### Matching a wanted minimum direct gap among crystals that contain tin

Which of 9 crystals that contain tin has a minimum direct gap of 1.05 eV, within 0.10 eV? We calculate the minimum direct gap for one candidate at a time, with PBEsol in VASP.

Past calculations have worked out the mean nearest-neighbour distance for each of these crystals. The table below collects them.

```json
[
  {"candidate": "Sr2CaSn3O9", "structure": "P4/mmm", "mean nearest-neighbour distance (Å)": 2.1885},
  {"candidate": "SnPbO3", "structure": "R3m", "mean nearest-neighbour distance (Å)": 2.1136},
  {"candidate": "NaLiLa2Sn4O12", "structure": "Pm", "mean nearest-neighbour distance (Å)": 2.1079},
  {"candidate": "TaIrSn", "structure": "half-Heusler", "mean nearest-neighbour distance (Å)": 2.6700},
  {"candidate": "BaTiSnPbO6", "structure": "I-4", "mean nearest-neighbour distance (Å)": 2.1284},
  {"candidate": "SrZrSnPbO6", "structure": "I-4", "mean nearest-neighbour distance (Å)": 2.1744},
  {"candidate": "Rb2SnPbI6", "structure": "P4/mmm", "mean nearest-neighbour distance (Å)": 3.3347},
  {"candidate": "Al2SnO5", "structure": "Cmcm", "mean nearest-neighbour distance (Å)": 1.8860},
  {"candidate": "GeSn2Te2S", "structure": "P3m1", "mean nearest-neighbour distance (Å)": 2.8933}
]
```

Earlier results for crystals that contain tin show a pattern. Those with a larger mean nearest-neighbour distance mostly have a smaller minimum direct gap. This guides the choice of the next candidate.

We start with SrZrSnPbO6. The result is 3.34 eV. That is too high. So the next crystal should have a larger mean nearest-neighbour distance. We pick GeSn2Te2S, with 2.8933 Å. It gives 0.19 eV. A linear estimate points to a mean nearest-neighbour distance near 2.6970 Å. The nearest remaining candidate is TaIrSn, with 2.6700 Å. Its result is 1.55 eV. The search ends here without a match. Going by the results so far and the rule behind the search, the wanted crystal should have a mean nearest-neighbour distance between 2.6700 Å and 2.8933 Å. None of the untried candidates falls in that range. The closest result came from TaIrSn, at 1.55 eV.